The candidates are 13 crystals of space group Cmmm, and the target is a transverse speed of sound of 3.60 km/s, within 0.08 km/s. Calculations with PET-OMat-S in UPET treat them one at a time.

The following table collects the volume per atom of each candidate from earlier calculations.

| candidate | volume per atom (Å³) |
|---|---|
| AlIn3Ni2 | 18.93 |
| In3Ni2Pd | 18.73 |
| Li2CdCo6Si3 | 11.73 |
| NbW5 | 16.47 |
| Hf2TiTaN4 | 10.97 |
| AlIn3Pd2 | 21.38 |
| Rb2Pt3Se2S2 | 27.86 |
| Co2NiRuSi8 | 13.62 |
| Al3Fe4Ni | 11.62 |
| AlIn3Pt2 | 21.35 |
| MnSnO4 | 11.19 |
| ZrTiNi8As4 | 13.15 |
| HfTi2CrN4 | 9.92 |

Earlier results for crystals of space group Cmmm show that those with a larger volume per atom mostly have a lower transverse speed of sound, and this guides the choice of candidates.

First, AlIn3Pd2 is calculated, giving a transverse speed of sound of 1.50 km/s. A value that is too low calls for a smaller volume per atom, so HfTi2CrN4, whose volume per atom is 9.92 Å³, is calculated next, giving 4.20 km/s. A linear estimate from the last two results places the target near a volume per atom of 12.47 Å³. The closest remaining candidate is ZrTiNi8As4 (13.15 Å³), which yields 2.71 km/s. From a linear estimate, the target should correspond to a volume per atom of about 11.22 Å³. Next is MnSnO4, whose volume per atom of 11.19 Å³ is nearest to that, giving 3.59 km/s. This is the crystal sought, and the search ends.